Finding the biaxial strain in the (001) plane at which CdSnSb2 (I-42d) reaches a target strain normal to the plane

Using UPET with PET-MAD-S 1.6, we search for the biaxial strain in the (001) plane that gives CdSnSb2 (I-42d) a strain normal to the plane of -1.9 %, accepting any result within 0.2 % of this value. Only the settings -1.5, -0.75, +0.75 and +1.5 % are admissible in the runs, which means that the search proceeds over these values alone.

The first run, at -1.5 %, gives 1.7 %. As the current result is too high and a crystal that is stretched in a plane usually gets thinner across it, the search continues on the side this indicates, with -0.75 %. That run gives 0.8 %.

A straight line through the last two runs reaches the target at about +1.50 %. The nearest available setting is +1.5 %, and there the calculation gives -1.8 %. The run at +1.5 % gives -1.8 %, which is within the tolerance, so the search is complete after three runs.